Here we look for a crystal among 13 crystals of space group C2/m with a Young's modulus of 277 GPa, within 10 GPa, calculating the Young's modulus with r2SCAN in the unnamed code candidate by candidate. The volume per atom of each candidate comes from earlier calculations and is collected in the following table.

```
candidate    volume per atom (Å³)
Al3Cu                        14.7
IrGe                         16.0
NbRu4Mo                      14.8
GeSn3O8                      11.4
SiSn                         27.0
Y2Sc3InN6                    12.7
ReGe2                        16.1
MnRu5Sn6                     19.7
LaInCu2O4                    15.9
Y2Sc3GaN6                    12.2
GeSn2Te2Se2                  28.3
Y2Sc3AlN6                    12.0
Mg2CdHg3O6                   14.3
```

The choice here is guided by earlier results for crystals of space group C2/m, where a larger volume per atom has mostly come with a lower Young's modulus.

The first candidate is MnRu5Sn6, and its Young's modulus comes out as 171 GPa.

Since the result is below the target, a crystal with a smaller volume per atom comes next. Mg2CdHg3O6, at 14.3 Å³, gives 65 GPa.

The result for Mg2CdHg3O6 moved away from the target, against the rule of thumb, so the volume per atom is not all that counts. The search goes on. Since the result is below the target, a crystal with a smaller volume per atom comes next. Y2Sc3AlN6, at 12.0 Å³, gives 323 GPa.

The last two results, joined by a straight line, suggest a volume per atom of about 12.4 Å³. Next is therefore Y2Sc3GaN6, at 12.2 Å³, the nearest remaining candidate, giving 275 GPa.

This crystal is within the tolerance, and the search is complete.